The lattice parameter c of HfTi3Si4 (Pmmm) should come to 8.32 Å, give or take 0.02 Å. We vary the pressure and compute the lattice parameter c with PET-OMat-S in UPET 0.3.1. The available settings are 0, 2.5, 5 and 7.5 GPa. No other settings can be run.

The first run, at 0 GPa, gives 8.69 Å. Because pressure usually shortens the lattice parameters, a result that is too high calls for a move toward 5 GPa. That run gives 8.42 Å.

From the last two runs, a straight line hits the target at roughly 6.9 GPa. At 7.5 GPa, the closest setting, the result is 8.31 Å. This is within the tolerance, so the search ends.